We want the strain along [0001] under uniaxial stress at which Ta2Co9W (R3m) has a volume per atom of 11.948 Å³, give or take 0.007 Å³. I used MACE-MPA-0 in MACE to find it. At the moment the only settings I can compute are -0.75, 0, +0.75 and +1.5 %.

At 0 %, the first result is 11.994 Å³.

The current value is too high. The relevant fact here is that stretching a crystal usually gives it more volume. Following it, the next setting is -0.75 %. That run gives 11.949 Å³. This one is within the tolerance. The search is finished.